At which biaxial strain in the (100) plane does the mean nearest-neighbour distance of ZrHf2TiN4 (C2/m) come to 2.205 Å, within 0.002 Å? Calculations with PBEsol in VASP answer this. Calculations can be carried out for -3, -1.5, 0, +1.5 and +3 % only, and at no other setting.

Starting at -3 %, the calculation gives 2.178 Å. Stretching a crystal usually moves its atoms apart. With the value too low, this points to 0 % as the next setting. Result: 2.196 Å. Drawing a straight line through the last two points puts the target near +1.5 %. The run at +1.5 %, the closest available setting, gives 2.205 Å. The target of 2.205 Å is met within tolerance, and the search stops here.